**Solution sheet: share of Sb replaced by As and the volume per atom of YSb (rock salt)**

The target is a volume per atom of 24.93 Å³ for YSb (rock salt), within 0.30 Å³. The setting to vary is the share of Sb replaced by As. Each run uses PBE in VASP 6.6.1. The choice of setting is limited to 0, 33.3, 66.7 and 100 %.

First run: 66.7 %. Result: 26.41 Å³. This is too high. One run does not show which way to go. So a second run is made at 33.3 %. It gives 28.12 Å³.

From the last two runs, a straight line puts the target at about 96 %. The nearest setting is 100 %. There we get 24.72 Å³. That is close enough. The search took three runs.